At which number of layers does the ionisation energy of MoTe2 (P6_3/mmc) reach 4.835 eV, within 0.006 eV? Calculations with vdW-DF2 in SIESTA answer this question. With rVV10, the crystal structures had been relaxed prior to the calculations reported here. Runs are restricted to 1, 2, 3 and 4 layers, and no intermediate settings can be computed.

At 2 layers, the first run gives 4.892 eV. Too high so far. A single run cannot show the direction, so the next run is at 3 layers, which gives 4.849 eV. The last step went the right way but not far enough, so the next run is at 4 layers, further on. It gives 4.835 eV. The target of 4.835 eV is met within the tolerance, and no further runs are needed.